Exercise: which of 9 sheets that contain tellurium has an interlayer binding energy of 0.4586 J/m², within 0.0090 J/m²? The interlayer binding energy is calculated with r2SCAN+D3(BJ) in VASP, one candidate at a time. Start from layer spacing, known for each candidate from earlier calculations.

| candidate | form | layer spacing (Å) |
|---|---|---|
| GaInTe2 | turned 180°, Te over In | 8.7692 |
| MoTeS | parallel, Te over Mo | 6.6687 |
| BiSbTe2S | parallel, Te over Te | 10.0406 |
| SnTeS | turned 180°, Te over S | 7.1131 |
| Bi2TeSe2 | turned 180°, Se over Se | 11.0090 |
| BiSbTe2Se | turned 180°, Te over Se | 10.3222 |
| BiSbTeSe2 | parallel, Se over Te | 9.9162 |
| NbTeSe | parallel, Se over Nb | 6.6582 |
| HgPbTe2 | parallel, Te over a hollow | 8.5237 |

Guide: in earlier results for sheets that contain tellurium, the interlayer binding energy is mostly lower where the layer spacing is larger.

First, HgPbTe2. Its interlayer binding energy comes out as 0.2635 J/m².

To bring the value up, we choose a smaller layer spacing. NbTeSe has 6.6582 Å and gives 0.4559 J/m².

The search ends here: this crystal is the one sought, after two runs.